### Screening crystals of space group C2/c by minimum direct gap

The question is which of 10 crystals of space group C2/c has a minimum direct gap of 0.53 eV, within 0.09 eV. We calculate the minimum direct gap one candidate at a time with PBEsol in Quantum ESPRESSO 7.5. We did not relax the structures in this step. That had already been done with PBE.

The table gives the mean atomic mass of each candidate, which is known in advance.

| candidate | mean atomic mass (u) |
|---|---|
| TaNbAg2O6 | 59 |
| Ca3In2N4 | 45 |
| GaAuO3 | 63 |
| Li2TaNbO6 | 38 |
| KFeTe2 | 88 |
| Ca3Al2N4 | 26 |
| CsFeTe2 | 111 |
| Mg3Al2N4 | 20 |
| Ca3Ga2N4 | 35 |
| Si5Sn3 | 62 |

Within crystals of space group C2/c, the minimum direct gap is mostly smaller when the mean atomic mass is higher, based on earlier results. We lean on that here.

1. Our first run is on Li2TaNbO6, which gives 3.92 eV.
2. The result is above target, so a higher mean atomic mass is called for. CsFeTe2 has 111 u and comes out at 0.54 eV.

This is the crystal we were looking for, so the search stops after two runs.